We are looking for a crystal among 10 crystals of space group Fm-3m that contain copper with a density of states near the Fermi level of 1.391 states/eV per atom, give or take 0.040 states/eV per atom. Each candidate is calculated in turn with PBEsol in the unnamed code. We start from the volume per atom of the candidates, which earlier calculations have already provided.

```
candidate  volume per atom (Å³)
CuAu7                    16.430
Cr6Cu2CN                 10.614
CuAg7                    16.066
AlCu3                    11.992
Cu3Sn                    13.867
TiCu7                    12.027
Cu7Rh                    11.682
Ni7Cu                    10.475
Cu7Au                    12.146
Ni6Cu2C                  10.155
```

The choice is guided by a trend seen in earlier results for crystals of space group Fm-3m that contain copper: the ones with a larger volume per atom mostly have a lower density of states near the Fermi level.

1. The first candidate is AlCu3, and its density of states near the Fermi level comes out as 0.265 states/eV per atom.
2. That is too low, so we pick a crystal with a smaller volume per atom next: Ni7Cu, whose volume per atom is 10.475 Å³. It gives 1.379 states/eV per atom.

The result falls inside the tolerance, so this crystal is the one we were after.